Screening crystals that contain indium by minimum direct gap

Among 13 crystals that contain indium, one with a minimum direct gap of 0.5 eV is sought, within 0.1 eV. The minimum direct gap comes from PBE+D3 runs in Quantum ESPRESSO 7.5, one candidate after the other.

Each candidate's mean atomic mass, known beforehand, is given below.

```
candidate,structure,mean atomic mass (u)
InP,zinc blende,72.90
AlInP2,R3m,50.94
InAlN2,P3m1,42.45
ZnIn2O4,spinel,51.29
MgIn2O4,spinel,45.42
GaInSe2,R3m,85.62
InTe,P6_3/mmc,121.21
GaInS2,R3m,62.17
GaIn2P3,Imm2,65.38
InBN2,P-4m2,38.41
RbCaInP2,P-4m2,60.46
In2CdO4,spinel,58.01
In4Se3S,P3m1,91.03
```

In earlier results for crystals that contain indium, mean atomic mass and minimum direct gap mostly move in opposite directions. A candidate with a higher mean atomic mass is therefore expected to have a smaller minimum direct gap.

1. Starting with GaInSe2 gives 0.3 eV.
2. The last result is too low. A lower mean atomic mass points to InP (72.90 u), which gives 0.5 eV.

That matches 0.5 eV within the tolerance. The search stops after two runs.